The search asks which of 14 crystals that contain aluminium has a formation energy of −2.2171 eV/atom, within 0.0300 eV/atom. The formation energy is calculated with PBEsol in the unnamed code, one candidate at a time. For each candidate, the mean nearest-neighbour distance is already available from earlier calculations and is collected in the table that follows.

```
candidate	structure	mean nearest-neighbour distance (Å)
AlW2	Fmmm	2.68
Al8As4P3N	R3m	2.25
AlGa3O6	R3	1.91
AlIn5Sb3As3	P3m1	2.66
TiAl2Cu	P-6m2	2.63
Al5Mo	R32	2.71
Al3Sn	C2/m	2.86
Al2In2Sb3As	Amm2	2.63
TaAl3	P4/mmm	2.78
Al2CuIr	Cmme	2.54
ScAlIn4As2N4	P3m1	2.21
Al3Sb5As4P4	P1	2.50
AlGaInSb2P	C222_1	2.56
AlCu3	P-6m2	2.52
```

In earlier results for crystals that contain aluminium, a higher formation energy mostly appears together with a larger mean nearest-neighbour distance, and the search used this relation to decide which candidates to calculate. Calculating AlGaInSb2P first yields a formation energy of −0.1621 eV/atom. Being above the target, this calls for a smaller mean nearest-neighbour distance. The next candidate is therefore ScAlIn4As2N4, whose mean nearest-neighbour distance of 2.21 Å leads to −0.2068 eV/atom. Since the value lies above the target, the search moves to a smaller mean nearest-neighbour distance and takes AlGa3O6 (1.91 Å), which yields −2.2145 eV/atom. That result matches the target of −2.2171 eV/atom, so this crystal is the one that was sought.